**Sc2AlInN4 (Pmmm): adjusting the pressure to match a given density**

Here is a search problem. For Sc2AlInN4 (Pmmm), at which pressure does the density come to 5.621 g/cm³ within 0.020 g/cm³? The runs use PBEsol in Quantum ESPRESSO. Keep in mind that results can be obtained for 0, 5, 10, 15 and 20 GPa only, so those are the settings we can check.

At 0 GPa, the first calculation gives 5.503 g/cm³. The current value is too low, and pressure raises the density. Both together point to 10 GPa as the next setting. Running it gives 5.749 g/cm³. From the last two results, a straight line suggests about 4.8 GPa. So we try 5 GPa, the nearest available setting. The result is 5.630 g/cm³. We are within the tolerance now, and the search stops.